This search looked for the pressure that gave TaSiSnC (Pmm2) a lattice parameter a of 2.9256 Å, within 0.0060 Å. The lattice parameter a was calculated with PBE, using VASP. The only settings at which runs could be carried out were 0, 5, 10 and 20 GPa.

The first setting tried was 20 GPa, and the result was 2.8742 Å. At this point the value was too low. From physics, pressure usually shortens the lattice parameters. Following this, 5 GPa was run next and gave 2.9604 Å. A linear estimate from the last two runs put the target at about 11.1 GPa. The closest setting available was 10 GPa, and the run there gave 2.9283 Å. Since this lay within the tolerance, no further runs were needed, and three runs had been made in total.